# Search over biaxial strain in the (0001) plane for a chosen strain normal to the plane of HfTiNi2O6 (R3)

Target: a strain normal to the plane of 1.78 % for HfTiNi2O6 (R3), within 0.20 %. Setting varied: biaxial strain in the (0001) plane. Each run is calculated with PBEsol in Quantum ESPRESSO. Runs are available only at the following settings: -1.6, -0.8, +0.8 and +1.6 %.

At −0.8 %, the first run yields 0.85 %.

The current value is too low. Since a crystal that is stretched in a plane usually gets thinner across it, the next run uses −1.6 %, which gives 1.69 %. The target of 1.78 % is met within the tolerance after two runs.